At what strain along [010] under uniaxial stress does the mean nearest-neighbour distance of Na2SeO4 (Cmcm) reach 1.853 Å, to within 0.001 Å? We answer this with calculations using PBEsol in VASP 6.6.1. It should be borne in mind that the computations are limited to -1.5, -0.75, 0, +0.75 and +1.5 %.

At 0 % the calculation gives 1.851 Å.

Our value is too low at this stage. Since stretching a crystal usually moves its atoms apart, the next setting to try is +0.75 %, and it gives 1.853 Å.

This is within the tolerance, so the search stops here.